This page tracks a search for the pressure that brings the refractive index at 193 nm of CS2 (Cmce) to 0.241 within 0.010, with each run done in VASP at the HSE06+D3 level. The settings open to us are 0, 0.5, 1 and 2 GPa, and no runs are possible in between.

At 0 GPa, the first calculation yields 0.062. The first run used the setting at the very end of the range, and its result came out too low. That leaves only the settings on one side of it, so the next run used 0.5 GPa, which gave 0.210.

The value changed the right way but fell short, so we push on to 2 GPa, which yields 0.355. From a straight line through the previous two points, the target should lie at roughly 0.82 GPa. Running at the nearest setting, 1 GPa, gives 0.247. With that, the result sits within the tolerance of the target, and the search closes after four runs.